The search covers 16 crystals of four elements, with a target effective electron mass of 0.25 mₑ and a tolerance of 0.03 mₑ. Calculations are made with PBEsol in VASP 6.6.1, one candidate at a time.

For each candidate, the minimum direct gap from previous calculations is shown in the table below.

| candidate | minimum direct gap (eV) |
|---|---|
| SrAgTeF (P4/nmm) | 1.327 |
| LiGeBO4 (I-4) | 4.974 |
| LiInCd2Se4 (I-42m) | 1.114 |
| La2YSc3O9 (P3m1) | 3.113 |
| Na3Ag3I2O2 (P-4m2) | 1.476 |
| Hf2SiSnO8 (Immm) | 2.049 |
| YAlGaN3 (I4mm) | 0.763 |
| ZnCdSi2O6 (Cm) | 1.391 |
| Ca3Zr2HfO9 (Cmmm) | 3.699 |
| Ba3HfTi2O9 (P4mm) | 1.908 |
| SiGe2SnO8 (P3) | 2.937 |
| Zn3HgSe2S2 (Amm2) | 0.711 |
| Cs2CuBiF6 (Fm-3m) | 1.529 |
| KYTiO4 (P4/nmm) | 2.355 |
| SiGe2SnO8 (C2) | 2.906 |
| ZrTiGe2O6 (I4mm) | 2.550 |

In choosing among the candidates, use is made of the observation that, for crystals of four elements, a larger minimum direct gap mostly goes with a larger effective electron mass.

For SiGe2SnO8 (C2), the first candidate, the effective electron mass comes out as 0.53 mₑ. Since the value is too high, Hf2SiSnO8 is calculated next for its smaller minimum direct gap of 2.049 eV. The result is 0.39 mₑ. A linear estimate from the last two results places the target near a minimum direct gap of 1.192 eV. The closest remaining candidate, LiInCd2Se4 at 1.114 eV, yields 0.13 mₑ. A straight line through the last two points meets the target at a minimum direct gap of about 1.546 eV. The nearest remaining crystal is Cs2CuBiF6 (1.529 eV), which gives 0.83 mₑ. The linear estimate based on the last two results is a minimum direct gap of 1.185 eV. SrAgTeF, with 1.327 eV, is the closest candidate left, and 0.21 mₑ is obtained. Too low. A larger minimum direct gap is chosen next, that of Na3Ag3I2O2 (1.476 eV), which yields 0.23 mₑ. This matches 0.25 mₑ within the tolerance, so the search is concluded with this crystal.